Finding the biaxial strain in the (10-10) plane that gives Si2GeSn3 (P3m1) a chosen strain normal to the plane

The task was to set the biaxial strain in the (10-10) plane so that Si2GeSn3 (P3m1) had a strain normal to the plane of 0.622 %, within 0.060 %. Calculations with PBE in GPAW 26.7.0 answered it. The available settings were -1, -0.5, +0.5 and +1 %. No others could be used.

A first run at +0.5 % came out at −0.302 %.

So far the result was too low. It is known that a crystal that is stretched in a plane usually gets thinner across it. That pointed to −1 % as the next setting. The run gave 0.601 %. The target was 0.622 %, and this result fell within the tolerance. The search ended.